## A search among crystals that contain lutetium for a chosen volume per atom

In this section I look among 11 crystals that contain lutetium for one whose volume per atom is 11.0 Å³, to within 0.5 Å³. Each candidate was calculated in turn with MACE-MPA-0, using MACE.

To guide the search, I use the mean atomic mass, which is known for all candidates and given below.

| candidate | structure | mean atomic mass (u) |
|---|---|---|
| Lu2SeO2 | P-3m1 | 92.18 |
| LuYO3 | R32 | 62.37 |
| LaLuGa2O6 | R32 | 54.93 |
| Lu2MgTiO6 | P4/mmm | 51.81 |
| La2LuYO6 | Pm | 63.77 |
| Lu4S3O3 | Pm | 84.41 |
| LuZrHf2 | P-6m2 | 155.79 |
| LuPtBi | half-Heusler | 193.01 |
| LaLuMgO4 | Aem2 | 57.45 |
| Cs2LaLuS4 | C2/m | 88.49 |
| LuGaAg2O4 | P1 | 65.55 |

For crystals that contain lutetium, previous results indicate that the volume per atom is mostly larger when the mean atomic mass is higher. This tells me which candidate to take next.

1. The first candidate is LuZrHf2, with a volume per atom of 24.1 Å³.
2. Too high. The next choice is therefore LaLuMgO4, with a lower mean atomic mass of 57.45 u. Its result is 13.1 Å³.
3. The result is above the target. Moving to a lower mean atomic mass, I took Lu2MgTiO6, at 51.81 u, which gives 11.2 Å³.

This is the crystal I was looking for, so the search ends here, after three runs.